Search over shear strain between [010] and [100] for a target minimum direct gap of Al6GaAs6P (Imm2)

Using Quantum ESPRESSO with PBE, I looked for the shear strain between [010] and [100] at which the minimum direct gap of Al6GaAs6P (Imm2) came to 1.363 eV, allowing a deviation of 0.005 eV. Only the settings 0, +1.5, +3 and +4.5 % were available for runs, so I could not check anything in between.

Starting at +4.5 %, I got 1.326 eV. The result from the first run, made at an end setting, was too low. Because no setting existed past that end, the search could only continue in one direction, and +1.5 % gave 1.395 eV.

A straight line through the last two runs reached the target at about +2.9 %. The nearest available setting was +3 %, which gave 1.360 eV. With that run inside the tolerance, the search was complete after three runs.